This section follows a search through 9 crystals that contain iridium for a mean nearest-neighbour distance of 2.703 Å, with a tolerance of 0.030 Å, where each candidate was calculated in turn with PBEsol in GPAW.

The mean atomic mass, already known for each candidate, is listed in the following table.

```
candidate           mean atomic mass (u)
Ti4Cu3Ir (P4/mmm)                   71.8
Cu2IrReN6 (R-3)                     59.0
InIr3 (Cu3Au type)                 172.9
CaIr2O6 (P-31m)                     57.8
AgIrW2 (Pmm2)                      166.9
LaIr3SiGe (P-6m2)                  136.0
PtIr3Si2Ge2 (Pm)                   121.6
Ir7Si2Ge2 (P3m1)                   140.6
Rh2Ir (Immm)                       132.7
```

The choice of candidates was guided by a trend seen earlier for crystals that contain iridium: where the mean atomic mass is higher, the mean nearest-neighbour distance is mostly larger as well.

The search begins with PtIr3Si2Ge2, which gives a mean nearest-neighbour distance of 2.429 Å.

As the result falls short of the target, AgIrW2, with a higher mean atomic mass of 166.9 u, is calculated next and gives 2.752 Å.

To bring the value down, the search moves to a lower mean atomic mass and takes Ir7Si2Ge2 (140.6 u), which gives 2.444 Å.

No untried candidate lies in the range where the search now points. The results so far, read together with the guiding rule, indicate a mean atomic mass between 140.6 u and 166.9 u for the wanted crystal, and every candidate not yet computed lies outside it. The search therefore concludes here, with AgIrW2 at 2.752 Å as the closest result.